Effect of biaxial strain in the (110) plane on the mean nearest-neighbour distance of GeO2 (rutile)

The aim is the biaxial strain in the (110) plane giving GeO2 (rutile) a mean nearest-neighbour distance of 1.8993 Å, within 0.0009 Å, found by PET-OMat-S+D3(BJ) calculations in UPET. Values exist only at 0, +0.5, +1 and +1.5 %, with no intermediate settings.

Initially, at 0 %, the value is 1.8932 Å. It is known that stretching a crystal usually moves its atoms apart. As the value obtained so far is too low, +0.5 % is chosen next and yields 1.8993 Å. As this lies within the tolerance, no further runs are needed. The search took two runs.